Calculations with HSEsol in VASP serve to locate the pressure at which FeSb2S4 (Pnma) reaches a minimum direct gap of 1.66 eV, within 0.01 eV. Relaxation of the crystal structures had been done beforehand with r2SCAN. Runs are possible at 0, 2, 4 and 8 GPa only, so the answer has to be one of these settings.

The first run, at 0 GPa, gives 1.93 eV. A value above the target came from the very first run, which used an extreme setting. Only the settings on the opposite side are left, and 4 GPa is tried next, giving 1.77 eV.

Linear estimation from the last two runs gives about 6.8 GPa. At 8 GPa, the closest setting available, the result is 1.66 eV. This is within the tolerance, and the search ends after three runs.